**The pressure that gives Al3B5N8 (Amm2) a chosen band gap**

At what pressure does the band gap of Al3B5N8 (Amm2) come to 3.067 eV, within a tolerance of 0.006 eV? Calculations with r2SCAN+rVV10 in VASP 6.6.1 are used to find out. For this question the available runs cover 0, 2, 4 and 6 GPa only.

A first calculation at 0 GPa returns 2.985 eV. The opening run sat at the end of the available range and fell short of the target. Only one direction is left to try, so 2 GPa follows, with a result of 3.048 eV. The direction is right but the distance too short. At 6 GPa, further along, the value comes out at 3.082 eV. A linear estimate from the last two results puts the target near 4.2 GPa, so the next run is at 4 GPa, the closest setting available, and gives 3.078 eV. This search does not end in a match. The results for the neighbouring settings 2 GPa and 4 GPa lie on either side of the target of 3.067 eV, each outside the tolerance. The nearer is 4 GPa at 3.078 eV. By linear interpolation, the target corresponds to about 3.3 GPa.